# A search among crystals that contain hydrogen for a chosen band gap

The task here is to find, among 10 crystals that contain hydrogen, a crystal whose band gap is 1.7 eV within 0.1 eV. Each candidate is calculated in turn with rSCAN in Quantum ESPRESSO 7.5. The crystal structures used here had been relaxed beforehand with PBEsol.

As a guide, the following table lists the known mean atomic mass of each candidate.

\begin{tabular}{lrr}
\hline
candidate & structure & mean atomic mass (u) \\
\hline
RbH & rock salt & 43 \\
Sr2PH & P3m1 & 52 \\
AuH & wurtzite & 99 \\
CuH & wurtzite & 32 \\
LiH & P6\_3/mmc & 4 \\
CsH & rock salt & 67 \\
AgH & wurtzite & 54 \\
KH & rock salt & 20 \\
Ca2PH & P3m1 & 28 \\
LiAlH4 & P-43m & 6 \\
\hline
\end{tabular}

The search is guided by a trend seen in earlier results for crystals that contain hydrogen, namely that those with a higher mean atomic mass mostly have a smaller band gap. For AgH, the first candidate, the calculation yields 1.1 eV. To raise the value, the next candidate is RbH, with a lower mean atomic mass, namely 43 u. Its result is 3.2 eV. If the value changed linearly with the mean atomic mass, the target would lie at about 51 u. Of the candidates still open, Sr2PH (52 u) is the closest, and it gives 1.7 eV. Since the result falls within the tolerance, the search ends with this crystal.